## Finding the biaxial strain in the (100) plane that gives Ca2SiO4 (Pnma) the wanted volume per atom

At which biaxial strain in the (100) plane does the volume per atom of Ca2SiO4 (Pnma) come to 13.75 Å³, within 0.02 Å³? Calculations with rigid-ion Morse in LAMMPS answer this. Calculations can be run only at the following settings: -2, -1, 0, +1 and +2 %.

We start at 0 %, which gives 13.85 Å³.

With the result too high, the choice of the next setting follows from the fact that stretching a crystal usually gives it more volume. Running -1 % gives 13.74 Å³. With this result inside the tolerance, the search for 13.75 Å³ is complete after two runs.